## Searching among crystals that contain tellurium for a given density of states near the Fermi level

Among 10 crystals that contain tellurium, the aim was to find one with a density of states near the Fermi level of 0.139 states/eV per atom, within 0.020 states/eV per atom. Each candidate was calculated separately with PBE+D3(BJ) in CP2K. The following table gives the mean nearest-neighbour distance of the candidates, which had been calculated earlier.

\begin{tabular}{lr}
\hline
candidate & mean nearest-neighbour distance (Å) \\
\hline
In2Te3 (R-3m) & 2.96 \\
InTe (NiAs type) & 3.11 \\
SrSnTe3 (P6\_3/mmc) & 3.17 \\
SnPbTeO2 (I4mm) & 2.46 \\
Bi4Te3O3 (C2) & 2.48 \\
AlGaTeSe2 (R3m) & 2.63 \\
CdSnTeSe (Pmm2) & 2.86 \\
BiTe3 (R3m) & 3.18 \\
LaTe (rock salt) & 3.21 \\
GaInTeSe2 (R3m) & 2.74 \\
\hline
\end{tabular}

Earlier results for crystals that contain tellurium showed that those with a larger mean nearest-neighbour distance mostly had a higher density of states near the Fermi level, and this was used to guide the choice of candidates.

The first candidate was AlGaTeSe2, with a calculated density of states near the Fermi level of 0.251 states/eV per atom. Because the result was too high, the search turned to a smaller mean nearest-neighbour distance. Bi4Te3O3, with a mean nearest-neighbour distance of 2.48 Å, gave 0.120 states/eV per atom. The result was within the tolerance, so this crystal was the one looked for.